Finding the strain along [001] under uniaxial stress that gives Fe2MoB4 (Immm) a target uniaxial stress

We want the uniaxial stress of Fe2MoB4 (Immm) to come to 6.9 GPa, give or take 0.7 GPa, and we look for the strain along [001] under uniaxial stress that does this. Each run is a MACE-MPA-0 calculation in MACE 0.3.16. We can only run the calculation at the following settings: -1.5, -0.75, +0.75 and +1.5 %.

Our first calculation is at -1.5 %. It gives -7.8 GPa. At this point the value is too low. Recall that more stretching needs more tensile stress. Following this, we move to +0.75 %, which gives 3.4 GPa.

Fitting a straight line through the last two results gives about +1.45 %. The next run is at +1.5 %, as close as we can get, and it gives 6.5 GPa. This is close enough to 6.9 GPa, so the search is complete after three runs.